At which strain along [001] under uniaxial stress does the volume per atom of Ge2Sn2Te3Se (Cm) come to 29.50 Å³, within 0.03 Å³? This was determined from r2SCAN calculations performed in VASP. Runs are available at -1.5, -0.75, 0, +0.75 and +1.5 % and at no other settings.

We began at 0 %, which yielded 29.43 Å³. The current result was too low, and given that stretching a crystal usually gives it more volume, the appropriate next setting was +1.5 %. This run returned 29.69 Å³. A linear estimate based on the last two runs places the target near +0.40 %. We therefore calculated at +0.75 %, the closest available setting, and obtained 29.56 Å³. No setting met the tolerance. The target of 29.50 Å³ lies between the results for 0 % and +0.75 %, which are neighbouring settings, but neither result is close enough. The nearer of the two is +0.75 %, with 29.56 Å³, and linear interpolation between them places the target at about +0.40 %.